To find the biaxial strain in the (11-20) plane that brings the density of Cd5HgTe3S3 (P3m1) to 5.67 g/cm³ (within 0.01 g/cm³), I ran a series of r2SCAN calculations with VASP 6.6.1. The settings available are -1, 0, +1 and +2 %. No other values can be run.

The first run, at +1 %, gives 5.63 g/cm³. At this point the result is too low. The physics helps here: stretching a crystal usually lowers its density. So −1 % is the sensible next step, and it returns 5.72 g/cm³. From the last two results, a straight line hits the target at roughly +0.1 %. The nearest setting, 0 %, gives 5.67 g/cm³. That is within the tolerance, so the search stops here.